### Setting the strain normal to the plane of LaAl2Ge2 (P-3m1): a search over biaxial strain in the (0001) plane

Search over biaxial strain in the (0001) plane for LaAl2Ge2 (P-3m1). Goal: strain normal to the plane 1.34 % ± 0.10 %. Each run uses PBEsol in GPAW. The available settings are limited to -1.5, -0.75, +0.75 and +1.5 %.

The search begins at +0.75 %, with a result of -0.66 %.

The result so far is too low, and a crystal that is stretched in a plane usually gets thinner across it. This points to -0.75 %, which gives 0.67 %.

By a linear estimate the target lies at about -1.51 %. The next run is at the nearest available setting, -1.5 %: 1.38 %.

This meets the target of 1.34 % within tolerance, so no further runs are needed.